# Adjustment of biaxial strain in the (0001) plane for a prescribed mean nearest-neighbour distance of V2CoNiSi8 (R3m)

For V2CoNiSi8 (R3m), the biaxial strain in the (0001) plane is to be found at which the mean nearest-neighbour distance equals 2.3615 Å to within 0.0009 Å. The question is answered by calculations with PBE, using Quantum ESPRESSO. No settings other than -1, 0, +1 and +2 % were considered in the calculations.

At -1 %, the first run yields 2.3489 Å. The next run used +1 %, which gave 2.3616 Å. This setting was chosen on the side indicated by physics, since stretching a crystal usually moves its atoms apart and the preceding value was too low. The target 2.3615 Å is thereby reached within the tolerance, and no further runs were made.